**Search for the biaxial strain in the (110) plane that gives SiC (zinc blende) the wanted density**

Here the question is at what biaxial strain in the (110) plane the density of SiC (zinc blende) comes to 3.135 g/cm³ within 0.004 g/cm³, and it is answered by PET-MAD-S 1.6 calculations run in UPET. Only the settings 0, +0.5, +1 and +1.5 % were accessible in the calculations.

At 0 %, the initial value is 3.219 g/cm³. So far the result is too high, and stretching a crystal usually lowers its density. The search therefore moves to +1 %, where the value is 3.163 g/cm³. A linear estimate from the last two points puts the target near +1.50 %, so the next run is at +1.5 %, the closest available setting. It yields 3.136 g/cm³. With this value inside the tolerance, the search is complete.